### Selecting one of the crystals that contain lithium by its formation energy

I am looking for a crystal among 13 crystals that contain lithium whose formation energy is -1.20 eV/atom, give or take 0.05 eV/atom. Each candidate is calculated separately with PET-OMat-S in UPET. I collected the volume per atom of the candidates from earlier calculations in the following table.

```
candidate     structure  volume per atom (Å³)
Li6CoPb2          P-62m                 18.75
Na5LiS3            Imm2                 22.35
Li6MnCoN4          I222                  9.03
Cs2LiSbI4Br2         Pm                 45.37
Li6Sb2Se3S3          P1                 22.13
Rb2LiVS4           Fddd                 29.22
Li3GdAg4          Im-3m                 19.59
SrCaLi2H6        P4/mmm                 10.26
LiAu           I4_1/amd                 16.49
LiVSe2             R-3m                 18.64
CaLiP             P-62m                 19.47
Li8Ga2Au4AsP         Pm                 15.07
LiCu2N2          I4/mmm                  9.62
```

Earlier results for crystals that contain lithium show that those with a larger volume per atom mostly have a lower formation energy. This relation guides the choice among the candidates.

I began with SrCaLi2H6. Its formation energy comes out as -0.51 eV/atom.

That is too high, so the next candidate should have a larger volume per atom. I chose Na5LiS3, whose volume per atom is 22.35 Å³. It gives -1.10 eV/atom.

Above the target, so next comes Rb2LiVS4, whose volume per atom is larger at 29.22 Å³. It gives -1.20 eV/atom.

That matches the target of -1.20 eV/atom, and the search ends after three runs.